# Fermi velocity among crystals of two elements

Which of 14 crystals of two elements has a Fermi velocity of 1.6 ×10⁵ m/s, within 0.4 ×10⁵ m/s? The Fermi velocity is calculated for one candidate at a time, with PBE in VASP. We already have the mean nearest-neighbour distance of each candidate from earlier calculations. They are listed below.

```
candidate   structure  mean nearest-neighbour distance (Å)
MnCo3           P-6m2                                 2.46
HfAg3      Cu3Au type                                 3.00
SrAu2          P6/mmm                                 2.98
InCd             R-3m                                 3.25
AuBi2        fluorite                                 3.07
W2Mo            P-3m1                                 2.75
LiAu3      Cu3Au type                                 2.87
CoO          P4_2/mmc                                 1.88
TiCo3      Cu3Au type                                 2.55
Fe3Si      Cu3Au type                                 2.52
ZnCd          WC type                                 2.91
CoMo             R-3m                                 2.65
CuSn2          I4/mmm                                 2.89
Ni3Ge      Cu3Au type                                 2.53
```

Earlier results for crystals of two elements help here. In these, the Fermi velocity is mostly higher when the mean nearest-neighbour distance is larger.

First candidate: ZnCd. Result: 12.0 ×10⁵ m/s. Too high. Next is CoO, whose mean nearest-neighbour distance is smaller (1.88 Å). The result is 1.5 ×10⁵ m/s. This is the crystal we were looking for.